**A search among antimony-doped crystals for a chosen substitution energy**

The question was which of 13 antimony-doped crystals had a substitution energy of 4.6 eV, within 0.2 eV. The substitution energy was calculated for one candidate at a time with MACE-MPA-0 in MACE 0.3.16. Before the search, the change in volume per atom of every candidate was available from earlier work, and these values were tabulated as follows.

| candidate | crystal structure | defect | change in volume (%) |
|---|---|---|---|
| MoN | P6_3/mmc | Sb-doped, cell of 32 atoms | 2.6 |
| AlGaInP3 | Imm2 | Sb-doped, cell of 30 atoms | 2.0 |
| ZnGa2Se4 | I-4 | Sb-doped, +3% biaxial strain in the (001) plane, cell of 35 atoms | 1.5 |
| Si2GeSn3N8 | Pm | Sb-doped, cell of 28 atoms | 3.2 |
| MgCdTe2 | R3m | Sb-doped, −2% biaxial strain in the (0001) plane, cell of 28 atoms | 1.9 |
| SiGeO4 | Cmmm | Sb-doped, cell of 24 atoms | 7.6 |
| Ge7Sn | P3m1 | Sb-doped, cell of 32 atoms | 1.5 |
| La3AlC | Pm-3m | Sb-doped, cell of 40 atoms | 0.3 |
| GeSnTeSe | R3m | Sb-doped, cell of 28 atoms | −0.9 |
| Bi2TeO2 | I4/mmm | Sb-doped, cell of 25 atoms | −0.1 |
| Ge2Sn3C | P3m1 | Sb-doped, cell of 24 atoms | 0.7 |
| Zn5Cd2Se2S5 | R3m | Sb-doped, cell of 42 atoms | 1.7 |
| V3Ge | Pm-3n | Sb-doped, cell of 32 atoms | 1.9 |

Previous results for antimony-doped crystals indicated that the change in volume per atom and the substitution energy mostly rose together, with a larger change in volume per atom usually meaning a higher substitution energy. This informed the selection.

1. The first candidate was Sb-doped AlGaInP3, whose substitution energy came out as 0.9 eV.
2. To bring the value up, the search moved to a larger change in volume per atom: Sb-doped Si2GeSn3N8, with 3.2 %, gave 4.2 eV.
3. This was too low, so a crystal with a larger change in volume per atom was tried next: Sb-doped SiGeO4, with a change in volume per atom of 7.6 %. It gave 4.7 eV.

The search therefore ended with this crystal, which came within the tolerance of the target.